Which of the lanthanum-doped crystals has the required change in volume per atom

Our task is to find, among 14 lanthanum-doped crystals, a crystal whose change in volume per atom equals 1.55 % within 0.30 %. Calculations with PET-OMat-S in UPET 0.3.1 are carried out for one candidate at a time.

Earlier work has established the distance to the site's neighbours of all candidates. The values are as follows.

| candidate | crystal structure | defect | mean distance to neighbours (Å) |
|---|---|---|---|
| Mg2ZrO4 | Imma | La-doped, cell of 28 atoms | 2.344 |
| VO2 | P4_2/mnm | La-doped, cell of 24 atoms | 2.348 |
| MoN | P6_3mc | La-doped, cell of 32 atoms | 2.392 |
| CaPbH4 | Pmn2_1 | La-doped, cell of 24 atoms | 2.421 |
| YNi2B2C | I4/mmm | La-doped, cell of 30 atoms | 2.612 |
| Ac2ZnPb | Heusler | La-doped, cell of 32 atoms | 3.463 |
| TiPtGe | half-Heusler | La-doped, cell of 24 atoms | 2.795 |
| BaMg2 | P6_3/mmc | La-doped, cell of 36 atoms | 3.817 |
| YTaO4 | P2/c | La-doped, cell of 24 atoms | 2.492 |
| TiN | rock salt | La-doped, cell of 54 atoms | 2.344 |
| Y | hcp | La-doped, cell of 36 atoms | 3.627 |
| BaAuAs | P6_3/mmc | La-doped, cell of 24 atoms | 3.416 |
| YP | rock salt | La-doped, cell of 32 atoms | 2.908 |
| BaSrNb2O6 | Fm-3m | La-doped, cell of 40 atoms | 2.870 |

Among lanthanum-doped crystals, a larger distance to the site's neighbours has mostly gone together with a smaller change in volume per atom in earlier results. We use this tendency to choose among the candidates.

For La-doped Y, the first candidate, the change in volume per atom is found to be 0.44 %. This is too low, so a crystal with a smaller distance to the site's neighbours is taken next: La-doped Ac2ZnPb, with a distance to the site's neighbours of 3.463 Å. It gives -0.64 %. The rule of thumb fails for La-doped Ac2ZnPb, whose result lies further from the target. Other factors besides the distance to the site's neighbours must play a part. We continue the search. Since the value is too low, the next candidate should have a smaller distance to the site's neighbours. We choose La-doped BaAuAs (3.416 Å), which gives -2.03 %. The result for La-doped BaAuAs has moved away from the target, contrary to the rule of thumb. Evidently the distance to the site's neighbours is not all that determines the outcome. The search continues. As the result is too low, we proceed to La-doped YP, whose distance to the site's neighbours of 2.908 Å is smaller. The calculation gives 1.35 %. This crystal is therefore the one sought, and the search ends here.